Among 13 films with (001) faces, one with an electron affinity of 5.62 eV, within 0.20 eV, was sought. Each candidate was calculated in turn with LAK in VASP 6.6.1. The structures used here had first been relaxed with PBEsol.

Values of the band gap were available from earlier calculations for all candidates. They are collected in the table below.

```
candidate         crystal structure                     film  band gap (eV)
Li4NF(001)                   I4_1/a                    4.9 Å            0.8
Ge3Sn3S4O8(001)                   –    8 Å, S at the surface            1.0
Sr3Cd2S5(001)                     –  15 Å, Cd at the surface            1.1
ZrHfO4(001)                    P2_1                   10.5 Å            2.5
PbS(001)                  rock salt                   14.7 Å            1.3
SrCO3(001)                     Pnma                   12.6 Å            4.4
ScInN2(001)                I4_1/amd                    9.1 Å            0.7
GeO2(001)                  P4_12_12                    9.0 Å            2.5
AgO(001)                     I4_1/a                   11.5 Å            0.4
NbSeBr(001)                   F-43m                   10.3 Å            0.6
LiAlO2(001)                P4_12_12                    9.4 Å            4.4
Ge3Sn3Se4O8(001)                  –   8 Å, Se at the surface            0.5
KSbO2(001)                     C2/c                   11.5 Å            2.3
```

For films with (001) faces, earlier results indicated that the electron affinity is mostly smaller where the band gap is larger. This was used to pick candidates.

The first candidate was Ge3Sn3Se4O8(001), with an electron affinity of 5.09 eV. The result was below the target, and the next candidate was chosen with a smaller band gap. This was AgO(001) (0.4 eV), which gave 5.64 eV. This crystal satisfied the target within the tolerance, and no further candidates were checked.